Matching a chosen transverse speed of sound within a set of crystals of space group I-4m2

We want to find, among 11 crystals of space group I-4m2, one with a transverse speed of sound of 1.58 km/s give or take 0.08 km/s. Each candidate is calculated in turn using VASP with LDA. From earlier calculations, the volume per atom of every candidate is already known:

| candidate | volume per atom (Å³) |
|---|---|
| In3As2P | 26.581 |
| TaSi2C3 | 11.436 |
| HfSiO4 | 11.003 |
| GaIn2P3 | 23.003 |
| Ga3As2P | 21.231 |
| ScTaO4 | 12.828 |
| LuTaSi2O8 | 10.609 |
| Ga5SbAs2P2 | 22.112 |
| TaNbB2O8 | 8.670 |
| YTaSi2O8 | 10.783 |
| Cd3Te2Se | 31.110 |

For crystals of space group I-4m2, earlier calculations suggest that as volume per atom rises, transverse speed of sound tends to fall. The choice of the next candidate follows this trend.

1. Our first calculation is for Ga3As2P, with a result of 3.09 km/s.
2. Too high, so we pick a candidate with a larger volume per atom. In3As2P has 26.581 Å³ and gives 2.32 km/s.
3. Above target. Going to a larger volume per atom, we calculate Cd3Te2Se (31.110 Å³) and get 1.61 km/s.

Since the value is within the tolerance, this is the crystal the search was meant to find.